Here 12 crystals of space group R3m that contain sulfur are screened for a density of 5.42 g/cm³, within 0.04 g/cm³. The density of each candidate is computed separately with Stillinger-Weber in LAMMPS 22 Jul 2025.

Each candidate's mean atomic mass is already available. The values are given below.

| candidate | mean atomic mass (u) |
|---|---|
| Cd5TeSeS3 | 86.5 |
| Zn5TeSeS3 | 63.0 |
| ZnCd2HgSe2S2 | 89.1 |
| ZnCd3SeS3 | 72.2 |
| Hg2TeS | 140.2 |
| Cd2TeS | 96.1 |
| Zn2Cd3Se2S3 | 72.2 |
| Zn3Cd5Se7S | 83.9 |
| Cd2SeS | 84.0 |
| Zn2TeS | 72.6 |
| Zn4HgSe2S3 | 71.6 |
| Cd8Se5S3 | 86.9 |

Among crystals of space group R3m that contain sulfur, a higher mean atomic mass mostly goes with a higher density, as earlier results show. The search uses this to choose the next candidate.

The first candidate is Cd5TeSeS3. Its density comes out as 5.31 g/cm³. A result that is too low calls for a higher mean atomic mass. The candidate ZnCd2HgSe2S2 has 89.1 u. It yields 5.90 g/cm³. Since the result is too high, Cd8Se5S3 is chosen next for its lower mean atomic mass of 86.9 u. It yields 5.43 g/cm³. This value is within the tolerance. The search thus ends after three runs with this crystal.